**Selection of a crystal by substitution energy from point defects in crystals that contain boron**

To find which of 13 point defects in crystals that contain boron reaches a substitution energy of 3.5 eV to within 0.1 eV, candidates were calculated in turn using PBEsol as implemented in the unnamed plane-wave code. The candidates and their change in volume per atom, as known from earlier calculations, are set out below.

```
candidate	crystal structure	defect	change in volume (%)
WB4	Immm	C-doped, +1.5% biaxial strain in the (001) plane, cell of 40 atoms	-0.30
ThIr3B2	P6/mmm	Fe-doped, cell of 36 atoms	-0.94
AlIn3B2Sb6	C222	Ge-doped, cell of 24 atoms	-2.11
B2PN	P3m1	Si-doped, cell of 36 atoms	-0.14
MnB2	P6/mmm	Al-doped, cell of 24 atoms	5.10
ThB2C	R-3m	N-doped, cell of 24 atoms	-1.25
CoMo3B3	Cmcm	Mn-doped, cell of 42 atoms	0.26
LaBC	I4mm	Ba-doped, cell of 24 atoms	2.28
CaPdBN	P4/nmm	Ba-doped, cell of 64 atoms	1.36
NbB	Cmcm	Se-doped, cell of 28 atoms	3.16
ThReB4	Cmmm	Mn-doped, cell of 24 atoms	-1.47
CuBC4N4	P-43m	Co-doped, cell of 40 atoms	-0.53
CrBO3	R-3c	Fe-doped, cell of 40 atoms	-1.01
```

Among point defects in crystals that contain boron, a larger change in volume per atom has in earlier results mostly gone with a higher substitution energy, which served as a guide in choosing the next candidate.

The first candidate is Fe-doped CrBO3, whose substitution energy comes out as 2.3 eV.

The result lies below the target, and the search moves to a larger change in volume per atom. For Ba-doped CaPdBN (1.36 %) the calculation yields 1.1 eV.

The value for Ba-doped CaPdBN departs from the expected trend, and the change in volume per atom is therefore not all that counts. Since the value falls short of the target, the next candidate is Al-doped MnB2, whose change in volume per atom is larger at 5.10 %. Its result is 3.5 eV.

Its result meets the target of 3.5 eV within the tolerance, which identifies it as the crystal sought.